The question was which of 8 elemental crystals had a net spin moment per atom of 2.720 μB, within 0.080 μB. It was answered by r2SCAN calculations in the unnamed code, one candidate after another. Earlier calculations had already given the volume per atom for every candidate, as shown in the following table.

| candidate | volume per atom (Å³) |
|---|---|
| Co (I-43m) | 10.9 |
| Co (bcc) | 11.0 |
| Fe (I4/mmm) | 11.4 |
| Ni (P6_3/mmc) | 10.5 |
| Ni (R-3m) | 10.6 |
| Co (Fd-3m) | 11.3 |
| Fe (I-43m) | 12.1 |
| Fe (bcc) | 11.7 |

For elemental crystals, earlier results indicated that the net spin moment per atom is mostly larger where the volume per atom is larger. This was used to pick candidates.

The first candidate was Co (bcc), with a net spin moment per atom of 1.915 μB. The result was below the target, and the next candidate was chosen with a larger volume per atom. This was Fe (I4/mmm) (11.4 Å³), which gave 0.000 μB. Fe (I4/mmm) did not follow the rule of thumb, and its result lay further from the target. The volume per atom was thus not all that counted, and the search went on. To raise the value, a larger volume per atom was needed. Fe (I-43m), with a volume per atom of 12.1 Å³, came next and gave 2.712 μB. This was the crystal that had been looked for, and the search ended after three runs.